To find which of 11 crystals that contain aluminium reached an effective electron mass of 0.044 mₑ, within 0.010 mₑ, candidates were calculated singly with optB88-vdW in SIESTA.

Previous calculations supplied the starting point, namely the minimum direct gap of each candidate, listed here.

| candidate | structure | minimum direct gap (eV) |
|---|---|---|
| AlGaInP3 | P3m1 | 0.8 |
| Al2GaInP4 | Pm | 1.5 |
| AlGa2N3 | I-4m2 | 2.3 |
| AlIn2AsP2 | P3m1 | 0.4 |
| Ga3AlN4 | Cm | 2.2 |
| Sc3AlN4 | Imm2 | 1.9 |
| AlGa2P3 | P6_3mc | 1.5 |
| Al2GaInN4 | Pm | 1.7 |
| Al3BiSb2 | I-4m2 | 0.6 |
| AlGa2As3 | P6_3mc | 0.3 |
| YAlN2 | P3m1 | 2.6 |

Earlier results for crystals that contain aluminium showed that those with a larger minimum direct gap mostly had a larger effective electron mass, and this guided the choice.

First came AlGa2N3, and its effective electron mass turned out to be 0.198 mₑ.

Since the value was above the target, Al2GaInP4 was tried next, with a smaller minimum direct gap of 1.5 eV. The result was 0.243 mₑ.

The result for Al2GaInP4 moved away from the target, against the rule of thumb, so the minimum direct gap was not all that counted. The search went on. With the result too high, the next pick was AlGa2As3, whose minimum direct gap was smaller at 0.3 eV. It gave 0.028 mₑ.

Joining the last two results with a straight line suggested a minimum direct gap near 0.4 eV. AlIn2AsP2, at 0.4 eV, was the nearest remaining choice and gave 0.047 mₑ.

The calculation for AlIn2AsP2 gave 0.047 mₑ, within the tolerance, so the search ended there after four runs.